Question: at which biaxial strain in the (0001) plane does the mean nearest-neighbour distance of In4SeSO4 (P-6m2) reach 2.350 Å, within 0.001 Å? Calculations with AM05 in SIESTA are used to answer it. For this search, runs are limited to -1, -0.5, 0, +0.5 and +1 %.

Starting point: 0 %, with a result of 2.335 Å.

The current value is too low. Since stretching a crystal usually moves its atoms apart, the next run moves to +1 %, which gives 2.350 Å. The value is within the tolerance. The search ends.